## Finding the biaxial strain in the (001) plane that gives Si2SnC3 (I-4m2) a chosen in-plane stress

The question is this. At which biaxial strain in the (001) plane does the in-plane stress of Si2SnC3 (I-4m2) reach -8.9 GPa, within 0.8 GPa? We answer it with calculations using PBEsol in Quantum ESPRESSO 7.5. The available settings are limited to -2.4, -1.2, +1.2 and +2.4 %. Other settings cannot be computed.

At -1.2 %, the starting point, the value comes out as -4.3 GPa. Here the result is too high. Since more stretching needs more tensile stress, we can tell where to look rather than guess. The next run uses -2.4 %, and it yields -9.0 GPa. We are now within the tolerance, and the search is complete. The runs can also be interpolated. This gives about -2.37 % as the setting for exactly -8.9 GPa.